# Selecting one of the crystals of three elements by its minimum direct gap

Out of 12 crystals of three elements, I want one whose minimum direct gap comes to 2.570 eV within 0.080 eV. The calculations use vdW-DF2 in SIESTA 5.4.2, and I do them for one candidate at a time. Before these calculations, all structures had been relaxed with r2SCAN+D3(BJ). The mean atomic mass is already known for every candidate and is listed below.

```
candidate,structure,mean atomic mass (u)
SiSbTe3,R-3,106.53
H3C4S,P2_1/c,10.39
AlBP2,Pmm2,24.93
AlBAs2,Pmm2,46.91
ZnGa2S4,I-4,47.58
WMoTe4,Cm,131.70
Mo2TeS3,P3m1,69.28
Bi2TeSe2,C2/m,140.70
ZnGa2S4,R-3m,47.58
Ga2SeS,Imm2,62.62
ZnGa2S4,I-42m,47.58
AlBN2,Pmm2,16.45
```

Earlier results for crystals of three elements show that those with a higher mean atomic mass mostly have a smaller minimum direct gap. This relation guides the choice among the candidates.

Starting with AlBP2, I obtain a minimum direct gap of 0.820 eV. Since the result is below the target, I picked a crystal with a lower mean atomic mass: H3C4S, at 10.39 u. It gives 2.587 eV. This is the crystal I was looking for, so the search ends here.